### Finding the biaxial strain in the (001) plane at which Si11Sn (C222) reaches the wanted in-plane stress

To see where the in-plane stress of Si11Sn (C222) comes to -2.74 GPa within 0.40 GPa, I varied the biaxial strain in the (001) plane and calculated each case with r2SCAN in VASP. Runs are possible only at -1.5, -0.75, +0.75 and +1.5 %.

The first calculation was at +0.75 %. It came out at 1.50 GPa. The last result was too high, and since more stretching needs more tensile stress, -1.5 % was the sensible next setting. That run gave -3.61 GPa.

The results at -1.5 % and +0.75 % enclose the target, and a run at -0.75 % between them gave -1.77 GPa. I could not find a setting within the tolerance. The target, -2.74 GPa, lies between what I got for -1.5 % and for -0.75 %, which are next to each other in the list. -1.5 % is closer, with -3.61 GPa, and linear interpolation suggests the target would be reached near -1.15 %.